Task: find the biaxial strain in the (10-10) plane at which the minimum direct gap of BiFeO3 (R3c) reaches 0.78 eV, within 0.01 eV. Each run calculates the minimum direct gap with PBEsol in the unnamed plane-wave code. The available settings are -2, -1, 0, +1 and +2 %. Runs at other settings are not possible.

At 0 %, the first calculation gives 0.86 eV. To find the direction from a result that is too high, a second run is made at +1 %, giving 0.90 eV.

From a straight line through the last two results, the target lies near -2.0 %. At -2 %, the closest available setting, the result is 0.78 eV. With this result inside the tolerance, the search for 0.78 eV is complete.